Among 13 crystals that contain aluminium, I looked for one with a minimum direct gap of 0.84 eV within 0.09 eV, calculating the minimum direct gap with r2SCAN+rVV10 in VASP for one candidate at a time. The structures used here had been relaxed with PBE+D3(BJ) in advance. The following table lists the mean atomic mass, already known for every candidate.

| candidate | structure | mean atomic mass (u) |
|---|---|---|
| AlB3P2N2 | Imm2 | 19 |
| AlHO2 | Cmc2_1 | 15 |
| HfZnAl2O6 | P-3m1 | 39 |
| Al4Se3S3 | P2/m | 44 |
| AlBN2 | Amm2 | 16 |
| Al2SeS | P-6m2 | 41 |
| AlPTe2S2 | C2 | 63 |
| AlGaO3 | R3m | 29 |
| Al2SeS | Cm | 41 |
| Al2Tl2Se3S | P3m1 | 91 |
| AlB5P6 | P-6m2 | 22 |
| Al2PN | P-6m2 | 25 |
| AlGa2N3 | P-6m2 | 35 |

Earlier results for crystals that contain aluminium show that those with a higher mean atomic mass mostly have a smaller minimum direct gap. I used this trend to guide the choice of candidates. My first calculation was for AlPTe2S2, giving 0.70 eV. The result lies below the target, which calls for a lower mean atomic mass. I took Al4Se3S3, at 44 u, and its calculation gave 0.92 eV. This matches the target of 0.84 eV within the tolerance, so the search ended here after two runs.